Among 12 crystals of space group C2/m, which reaches a minimum direct gap of 0.6 eV to within 0.1 eV? FLEUR calculations with LDA, one candidate at a time, will tell. All crystal structures had been relaxed with PBE before these calculations.

The mean atomic mass of each candidate is already known:

| candidate | mean atomic mass (u) |
|---|---|
| Sc3Al2N5 | 25.89 |
| YInN2 | 57.94 |
| In2O3 | 55.53 |
| Al2O3 | 20.39 |
| Sc3In2N5 | 43.45 |
| Sc4AlInN6 | 33.81 |
| Ga2O3 | 37.49 |
| InAu7O4 | 129.80 |
| Sr2TaInO6 | 56.70 |
| TlBiSeO | 127.08 |
| HfTi3O8 | 37.51 |
| TlBiSeS | 131.10 |

The mean atomic mass serves as a guide here, since earlier results for crystals of space group C2/m show that a higher mean atomic mass mostly comes with a smaller minimum direct gap. The calculation for Sc4AlInN6, the first candidate, yields 1.0 eV. Too high, so next comes a crystal with a higher mean atomic mass: HfTi3O8, at 37.51 u. It gives 1.8 eV. HfTi3O8 breaks the rule of thumb: its result lies further from the target, so more than the mean atomic mass plays a part. Since that is too high, YInN2, with a higher mean atomic mass of 57.94 u, is next. Result: 0.4 eV. The linear estimate is a mean atomic mass of about 55.02 u. Of the remaining candidates, In2O3 comes closest with 55.53 u, and it gives 0.6 eV. It meets the target 0.6 eV, and the search ends with this crystal.